**Picking from films that contain aluminium a crystal with the right band gap**

To find a crystal with a band gap of 2.621 eV (within 0.080 eV) among 10 films that contain aluminium, I ran PBE calculations in the unnamed plane-wave code, one candidate after another.

The candidates' mean nearest-neighbour distances, from calculations done earlier, are set out in this table:

| candidate | crystal structure | film | mean nearest-neighbour distance (Å) |
|---|---|---|---|
| Ti3NbAl2C2(11-20) | P3m1 | 7.7 Å | 2.2380 |
| AlGaIn2P4(010) | Cm | 4.0 Å | 2.3674 |
| AlN(110) | zinc blende | 12.4 Å | 1.8684 |
| AlGaInAs3(010) | – | 10 Å, As at the surface | 2.5084 |
| AlTlAsP(010) | Pm | 6.2 Å | 2.4586 |
| Al2Co(001) | I4/mmm | 4.1 Å | 2.5201 |
| Al2PN(11-20) | P3m1 | 5.2 Å | 1.9737 |
| Sc3Al2N5(100) | C2/m | 10.4 Å | 2.0381 |
| AlCu(100) | C2/m | 13.9 Å | 2.4741 |
| Al2GaIn2P5(11-20) | R3m | 6.0 Å | 2.3962 |

Past results for films that contain aluminium show the mean nearest-neighbour distance and band gap moving in opposite directions for the most part, with a larger mean nearest-neighbour distance generally meaning a smaller band gap. That shaped the order of the search. AlCu(100) was calculated first and gave a band gap of 0.000 eV. Since the result is below the target, I picked AlN(110), whose mean nearest-neighbour distance is smaller, at 1.8684 Å. It came out at 2.661 eV. So this is the crystal in question, and the search ended after two runs.